Which strain along [010] under uniaxial stress gives Al4GaP5 (Imm2) a volume per atom of 20.337 Å³? A deviation of up to 0.010 Å³ is accepted. The volume per atom is calculated with PET-OMat-S+D3(BJ) in UPET. The choice of setting is limited to -1, -0.5, 0, +0.5 and +1 %.

A first calculation at 0 % gives 20.241 Å³. The value so far is too low. Since stretching a crystal usually gives it more volume, the next setting is +1 %. It gives 20.333 Å³. This meets the target, 20.337 Å³, within the tolerance. The search took two runs.